MgCd4Te5 (R3m): locating the strain along [1-100] under uniaxial stress that yields a chosen volume per atom

For MgCd4Te5 (R3m), the strain along [1-100] under uniaxial stress is sought at which the volume per atom equals 35.210 Å³ to within 0.010 Å³. The volume per atom is calculated with HSE06 using the unnamed code. No settings other than 0, +0.75, +1.5 and +2.25 % could be computed in this series.

A first calculation was made at +2.25 %. It gave 35.293 Å³.

The present result is too high, and because stretching a crystal usually gives it more volume, the appropriate side of the range is clear. The next run, at +1.5 %, returned 35.203 Å³.

The result agrees with the target of 35.210 Å³ within the tolerance, so no further runs are needed. The search took two runs.